Finding the strain along [001] under uniaxial stress that gives BaSrZr2O6 (Amm2) the right density

This search looks for the strain along [001] under uniaxial stress that brings the density of BaSrZr2O6 (Amm2) to 5.559 g/cm³, to within 0.006 g/cm³, using SevenNet-0 in SevenNet 0.13.0. Runs are available at -2.4, -1.2, 0, +1.2 and +2.4 % and at no other settings.

The first run, at 0 %, gives 5.527 g/cm³.

It is known that stretching a crystal usually lowers its density. Since the value found so far is too low, the search shifts accordingly to −2.4 %, where the result is 5.590 g/cm³.

Fitting a straight line to the last two points puts the target near −1.2 %. At −1.2 %, the nearest setting available, the result is 5.558 g/cm³.

With that, the target of 5.559 g/cm³ is met within the tolerance, and three runs turned out to be enough.

Taken together, the calculations described so far appear in the following table in the order in which they were run.

```json
[
  {"strain (%)": 0, "density (g/cm³)": 5.527},
  {"strain (%)": -2.4, "density (g/cm³)": 5.590},
  {"strain (%)": -1.2, "density (g/cm³)": 5.558}
]
```